**Searching crystals that contain bismuth for a target linear thermal expansion coefficient at 300 K**

Which of these 11 crystals that contain bismuth has a linear thermal expansion coefficient at 300 K of 14.05 ×10⁻⁶/K, give or take 0.40 ×10⁻⁶/K? We go through them one by one, computing the linear thermal expansion coefficient at 300 K with PBEsol in VASP. Here is the shear modulus for each candidate, taken from earlier calculations:

| candidate | shear modulus (GPa) |
|---|---|
| PdBiSe (P2_13) | 31.04 |
| Sr2Bi (I4/mmm) | 19.72 |
| KBiS2 (R-3m) | 24.57 |
| La2Bi (I4/mmm) | 30.10 |
| Bi4Se3 (R-3m) | 20.88 |
| Ca3BiN (Pm-3m) | 50.60 |
| Y3ScNi4Bi4 (P-43m) | 55.99 |
| InNiBi (half-Heusler) | 28.97 |
| NbFeBi (half-Heusler) | 62.12 |
| Ba2Mg4Bi3As (Cm) | 24.59 |
| LaBi (rock salt) | 28.36 |

Among earlier results for crystals that contain bismuth, those with a higher shear modulus mostly have a smaller linear thermal expansion coefficient at 300 K, so that is what guides the choice here.

1. Beginning with Ca3BiN, we get a linear thermal expansion coefficient at 300 K of 13.14 ×10⁻⁶/K.
2. The value is too low. The next choice is therefore La2Bi, which has a lower shear modulus of 30.10 GPa, and its result is 11.18 ×10⁻⁶/K.
3. The rule of thumb let us down with La2Bi, whose result moved away from the target. The shear modulus is only part of the picture, and we continue. We're below the target, so we pick Sr2Bi, whose shear modulus of 19.72 GPa is lower. That gives 20.16 ×10⁻⁶/K.
4. A straight line through the last two results puts the target at a shear modulus of about 26.78 GPa. Among the candidates left, LaBi comes nearest with 28.36 GPa, and it gives 10.92 ×10⁻⁶/K.
5. The linear estimate from the last two results is a shear modulus of about 25.43 GPa. Of those left, Ba2Mg4Bi3As is nearest, with 24.59 GPa, and it comes out at 14.28 ×10⁻⁶/K.

That settles it: this crystal is the one we were looking for.